The 11 crystals that contain copper considered here are calculated one at a time with r2SCAN+D3(BJ) in GPAW, until one gives a minimum direct gap of 0.95 eV within 0.06 eV. The calculations start from structures relaxed beforehand with PBE+D3(BJ).

The known mean atomic masses of the candidates are as follows.

```
candidate            mean atomic mass (u)
GaCuBr4 (P2/m)                      75.48
AlCuBr2Cl2 (Cm)                     53.54
Cu2BiSbS4 (P2_1/m)                  73.26
AlCuBr4 (Cmmm)                      68.36
CuAsBr4 (C2/m)                      76.35
LiCuBr2 (P-4m2)                     57.57
CuAgCl2 (P-4m2)                     60.58
CuAgBr2 (P-4m2)                     82.81
CuBiCl4 (C2/m)                      69.05
Cu2BiSbTe4 (P2_1/m)                121.03
CuAuBr2 (P-4m2)                    105.08
```

In earlier results for crystals that contain copper, those with a higher mean atomic mass have mostly shown a smaller minimum direct gap. The search makes use of this.

The first candidate is CuAgCl2, with a minimum direct gap of 1.20 eV. With the result above the target, CuBiCl4 follows, having a mean atomic mass of 69.05 u, which is higher. Its result is 0.86 eV. A straight line through the last two results puts the target at a mean atomic mass of about 66.81 u. Of the candidates left, AlCuBr4 comes nearest (68.36 u), and it gives 0.96 eV. That result is within the tolerance, and this crystal is therefore the one sought.